## ZnSiN2 (P2_1/c): search over biaxial strain in the (001) plane for a target volume per atom

Goal: a volume per atom of 10.997 Å³ (within 0.010 Å³) for ZnSiN2 (P2_1/c), to be reached by adjusting the biaxial strain in the (001) plane. All runs used PBE in VASP. Only the settings -1.5, -1, -0.5 and 0 % were available for runs.

Run 1 was made at −1.5 % and gave 10.925 Å³. So far the result was too low. It is known that stretching a crystal usually gives it more volume. On that basis −0.5 % was chosen next. It gave 11.076 Å³.

A linear estimate placed the target at about −1.02 %. The run was made at −1 % instead, as the nearest possible setting, and gave 11.000 Å³. That met the target within the tolerance. The search was closed after three runs.

The runs were as follows, in the order they were done.

```
strain (%)  volume per atom (Å³)
−1.5                      10.925
−0.5                      11.076
−1                        11.000
```